This search concerned the biaxial strain in the (001) plane needed for SiGeO4 (C2) to reach a density of 2.869 g/cm³, within 0.006 g/cm³. The density was calculated with PBE, using VASP 6.6.1. The calculations were restricted to the settings -0.75, 0, +0.75 and +1.5 %, and no other values were accessible.

The search began at +1.5 %, which gave 2.751 g/cm³. The value so far was too low. Since stretching a crystal usually lowers its density, the next run used 0 %, which gave 2.827 g/cm³. A linear estimate from the last two runs put the target at about -0.83 %, so the next run was made at the nearest available setting, -0.75 %. It gave 2.865 g/cm³. That value was close enough to 2.869 g/cm³, and no further runs were made. In total the search took three runs.